Which of 13 crystals of space group P3m1 has a Fermi velocity of 2.097 ×10⁵ m/s, within 0.300 ×10⁵ m/s? We calculate the Fermi velocity for one candidate at a time, with LDA in GPAW. All calculations use structures relaxed with r2SCAN.

Each candidate's mean atomic mass is known beforehand:

| candidate | mean atomic mass (u) |
|---|---|
| InAuSb2 | 138.83 |
| HfTiAsC | 78.32 |
| AgSn | 113.29 |
| CuAgAuSn | 121.77 |
| HfTiCN | 63.09 |
| AlMoN2 | 37.74 |
| NiPt2Rh | 137.94 |
| CoPtMo2 | 111.48 |
| HfWN2 | 97.59 |
| IrPbAsP | 126.33 |
| InAu2Pd | 153.79 |
| InBSb2 | 92.29 |
| PdTeSe | 104.33 |

In earlier results for crystals of space group P3m1, the Fermi velocity is mostly higher where the mean atomic mass is higher. This is used to pick candidates.

The first calculation, for CuAgAuSn, gives 8.954 ×10⁵ m/s. Above target. The next candidate, AlMoN2, has a lower mean atomic mass of 37.74 u and gives 2.328 ×10⁵ m/s. With the target, 2.097 ×10⁵ m/s, met, this is the crystal sought. The search ends after two runs.